The question addressed here is at which pressure the lattice parameter c of SiGe2C (P-6m2) reaches 7.0677 Å, within 0.0300 Å, and calculations with VASP 6.6.1 at the rev-vdW-DF2 level are used to answer it. Because runs can be performed only at 0, 0.5, 1 and 1.5 GPa, the discussion that follows is confined to these settings.

At 0 GPa, the initial calculation yields 7.3338 Å. The result so far was too high, and since pressure usually shortens the lattice parameters, the next run used 0.5 GPa, which gave 7.1422 Å. The previous step fell short, though in the correct direction, and a run at 1.5 GPa beyond it gives 6.8657 Å. A straight line through the last two runs reaches the target at about 0.77 GPa, and the nearest available setting, 1 GPa, gives 6.9912 Å. The target of 7.0677 Å falls between the results for 0.5 GPa and 1 GPa, two neighbouring settings, and since neither is within the tolerance, the search concluded without a match. The closest result is that of 0.5 GPa, at 7.1422 Å, while a straight line between the two points meets the target at about 0.75 GPa.